## Finding the shear strain between [11-20] and [0001] that gives CdS (wurtzite) the wanted minimum direct gap

The question here is at which shear strain between [11-20] and [0001] the minimum direct gap of CdS (wurtzite) reaches 1.039 eV, within 0.008 eV. I answer it with calculations using PBE in the unnamed code. The calculations can be set up at 0, +2.25, +4.5 and +6.75 %, and at no other settings.

The first run, at 0 %, gives 1.112 eV. The starting point was the extreme setting, and the value it produced was too high. Because no setting lies further out, the remaining candidates are all on one side. Running +2.25 % gives 1.090 eV. Linearly, the last two runs point to about +7.5 %. The run at +6.75 %, as close as the settings allow, gives 1.012 eV. From the last two runs, a linear estimate gives +5.2 %. The closest setting available is +4.5 %, and it gives 1.053 eV. Between +4.5 % and +6.75 % the result passes the target of 1.039 eV, but neither of these two neighbouring settings lands within the tolerance. The nearest result is 1.053 eV, from +4.5 %. A straight-line estimate puts the target at about +5.3 %.

The runs described so far are listed below in the order in which they were done.

```
strain (%)  minimum direct gap (eV)
0                             1.112
2.25                          1.090
6.75                          1.012
4.5                           1.053
```